Using PBE in GPAW 26.7.0, we calculate the band gap of 16 crystals of space group Cm one by one until a value of 0.828 eV, within 0.060 eV, turns up.

For each candidate, the mean atomic mass is known in advance:

| candidate | mean atomic mass (u) |
|---|---|
| Ga3In2P5 | 59.4 |
| GaCd2CuS4 | 60.8 |
| Al2Ga3InN6 | 38.5 |
| GeSnSe2 | 87.3 |
| Pd5Pt3Si4Ge4 | 95.0 |
| ZnCdSeS | 72.2 |
| Mg3Zn3Se5S | 58.0 |
| AlIn2BN4 | 40.4 |
| Si3Ge5 | 55.9 |
| GaInAs2 | 83.6 |
| Si3Ge8Sn3 | 73.0 |
| WMoSi2Ge2 | 80.2 |
| Cu2As2TeSe2S3 | 65.9 |
| Hf2WMoO10 | 56.9 |
| Zn6TeS5 | 56.7 |
| YGaIn2N4 | 55.5 |

Earlier results for crystals of space group Cm show that those with a higher mean atomic mass mostly have a smaller band gap. We use this to guide the choice. First up is Pd5Pt3Si4Ge4, which gives 0.000 eV. That's too low, so next is a crystal with a lower mean atomic mass: Si3Ge8Sn3, at 73.0 u. It gives 0.000 eV. Because the result is too low, YGaIn2N4 is calculated next. Its mean atomic mass of 55.5 u is lower, and it yields 0.439 eV. The linear estimate from the last two results points to a mean atomic mass near 40.0 u. The nearest remaining crystal is AlIn2BN4 (40.4 u), which gives 0.845 eV. That matches the target within the tolerance. This crystal is the one we were looking for.